Using PBE in GPAW, I look for the pressure at which the mean nearest-neighbour distance of Ba2TiPbO6 (P4/mmm) equals 2.164 Å, within 0.002 Å. For this exercise, runs are possible at 0, 2.5, 5 and 10 GPa only.

I start at 2.5 GPa and get 2.192 Å.

The value so far is too high. Since pressure usually brings the atoms closer together, I know which side to search on, and I try 10 GPa next. It gives 2.163 Å.

Close enough: the search finishes here, after two runs in total.